The question here is which of 8 crystals that contain scandium has a formation energy of -0.5513 eV/atom, within 0.0800 eV/atom. The formation energy was calculated with PBEsol in the unnamed code, for one candidate at a time.

Below, the candidates are listed together with their mean nearest-neighbour distance from earlier calculations.

```
candidate          mean nearest-neighbour distance (Å)
NaScBi2Sb2 (Pm)                                  3.107
LaScGe (I4/mmm)                                  2.980
Sc2Al2InN5 (C2/m)                                2.099
ScAlGa2O6 (P1)                                   1.856
Sc2InN3 (P2_1/m)                                 2.223
ScAl2BiO6 (I-42m)                                1.965
ScBiO4 (I-4)                                     1.962
ScPd7As2 (I4/mmm)                                2.552
```

Among crystals that contain scandium, a larger mean nearest-neighbour distance mostly goes with a higher formation energy, according to earlier results. This guides which candidate to try next.

1. The first candidate is ScBiO4, whose formation energy comes out as -1.6479 eV/atom.
2. Since the result is too low, we moved to a larger mean nearest-neighbour distance and calculated ScPd7As2 (2.552 Å), obtaining -0.5982 eV/atom.

The search is complete: this is the crystal being looked for.